# Finding a target onset of strong absorption in crystals that contain magnesium

We search 14 crystals that contain magnesium for one with an onset of strong absorption of 4.164 eV, within 0.100 eV. Each candidate is calculated separately with PBEsol in VASP. We already have the band gap of every candidate from earlier calculations. The table shows them.

| candidate | band gap (eV) |
|---|---|
| Mg5ZnO6 (P-6m2) | 2.6 |
| Mg3BN3 (P4/mmm) | 0.1 |
| Mg2PN3 (Cmc2_1) | 3.6 |
| MgCuAgSiSe4 (I-4) | 0.7 |
| MgAg2GeSe4 (I-4) | 0.4 |
| CsMg4AsN2 (P4/mmm) | 0.3 |
| MgSe (zinc blende) | 2.5 |
| Mg4ZnHgAs4 (P3m1) | 0.0 |
| MgGeP2 (I-42d) | 1.3 |
| Mg3ZnSe4 (P-43m) | 2.1 |
| Mg2C3 (Pnnm) | 1.6 |
| MgPbP2 (I-42d) | 0.4 |
| MgPb2SeS2 (I4/mmm) | 0.9 |
| Mg5CdO6 (P-6m2) | 1.7 |

Earlier results for crystals that contain magnesium show that a larger band gap mostly goes with a higher onset of strong absorption. This guides the choice.

First candidate: MgPb2SeS2, with 1.952 eV.

That falls short. A larger band gap should help, so we take Mg5ZnO6 with 2.6 eV. It yields 4.234 eV.

This is the crystal we wanted. We stop here.